Our question: at what pressure does the change in volume per atom of Sb2Te2S (Cm) reach −5.33 %, within 0.40 %? We answer it with rev-vdW-DF2 calculations in VASP 6.6.1. Keep in mind that we cannot pick any setting we like. Runs exist for 1.5, 3, 4.5 and 6 GPa and nothing else.

Run one, at 4.5 GPa, gives −11.43 %.

We are too low, and one point says nothing about the slope. Next we run at 6 GPa, and get −13.70 %.

A linear estimate gives about 0.5 GPa. We pick 1.5 GPa, the closest available setting. The run gives −5.13 %.

This is within the tolerance, and the search ends. In total we made three runs.